So we have 12 crystals of space group P4/mmm to pick from. Target mean nearest-neighbour distance: 2.867 Å, tolerance 0.030 Å. Calculations are PBEsol in GPAW, one crystal at a time. The table lists the mean atomic mass for each candidate. We have those numbers already.

```
candidate,mean atomic mass (u)
Pd2SiGe,78.39
Na5LiSb2,45.68
Cs2NaBiF6,61.18
AgRh3,104.15
AlCuAg2,76.57
GeSnSe2,87.32
Co2NiRh,69.87
Mn6ZnSnC2,53.77
GaFe2Au,94.60
CaCuO2,33.91
MnFe3,55.62
ScInN2,46.95
```

For crystals of space group P4/mmm, a higher mean atomic mass mostly goes with a larger mean nearest-neighbour distance. That is what earlier results show. So it guides our choice. The first run is AlCuAg2, and it gives 2.733 Å. Too low. So next we want a higher mean atomic mass. That's GeSnSe2, at 87.32 u. It gives 2.882 Å. That is within the tolerance of the target. So we have found it, after two runs.